The question here is at which strain along [110] under uniaxial stress the transverse strain of NaGe5 (P-42_1m) reaches 0.55 %, within 0.05 %. We answer it with MACE-MPA-0 calculations in MACE. Runs can be done at -2, -1, +1 and +2 %, but not at any setting in between or beyond.

At +2 %, the first result is −0.48 %. Physics helps here: a crystal that is stretched in one direction usually shrinks across it. As the current value is too low, we move to +1 %. The result is −0.25 %. Drawing a straight line through the last two points puts the target near −2.5 %, so we run at −2 %, the closest setting available, and get 0.53 %. This result is close enough, so no further runs are needed.